The share of Mg replaced by In required for a given lattice parameter b of Mg6CuSb (Amm2)

For Mg6CuSb (Amm2), the share of Mg replaced by In is sought at which the lattice parameter b equals 6.2242 Å, within 0.0070 Å. Calculations with PET-MAD-S 1.6, carried out in UPET, provide the answer. Calculations can be performed only at the following settings: 0, 2.08, 4.17 and 8.33 %.

The first run, at 8.33 %, gives 6.3373 Å.

The first run used a setting at one end of the available range, and its result was too high. Only settings on one side therefore remain, and the next run uses 2.08 %, which gives 6.2252 Å. This result agrees with the target of 6.2242 Å within the tolerance, and the search ends after two runs.